Identifying one of the crystals of two elements with a specified Debye temperature

Target for this search: a Debye temperature of 170.8 K, within 20.0 K, among 16 crystals of two elements. The candidates are calculated one by one with PBEsol in VASP 6.6.1.

The table below lists the mean nearest-neighbour distance of the candidates, taken from previous calculations.

| candidate | mean nearest-neighbour distance (Å) |
|---|---|
| Nb2W3 (I4/mmm) | 2.755 |
| AgPt3 (Cu3Au type) | 2.784 |
| CsH (CsCl type) | 3.231 |
| Al3Pt2 (P-3m1) | 2.512 |
| ZrGe (rock salt) | 2.707 |
| SiGe (zinc blende) | 2.398 |
| Mn3N (P-6m2) | 2.053 |
| ZrN (rock salt) | 2.277 |
| TaMo3 (Cmmm) | 2.704 |
| NiSb (NiAs type) | 2.565 |
| NiP2 (Pa-3) | 2.210 |
| TaHg3 (Cu3Au type) | 3.017 |
| NbN (WC type) | 2.215 |
| SnO2 (rutile) | 2.067 |
| Ti3Co (P4/mmm) | 2.607 |
| PtBi (NiAs type) | 2.805 |

For crystals of two elements, previous results indicate that the Debye temperature is mostly lower when the mean nearest-neighbour distance is larger. This is used to order the candidates. For Mn3N, the first candidate, the calculation gave 808.5 K. Too high. Following the rule of thumb, CsH was chosen next for its larger mean nearest-neighbour distance of 3.231 Å, and it gave 182.7 K. This identifies the crystal in question, and no further candidates were examined.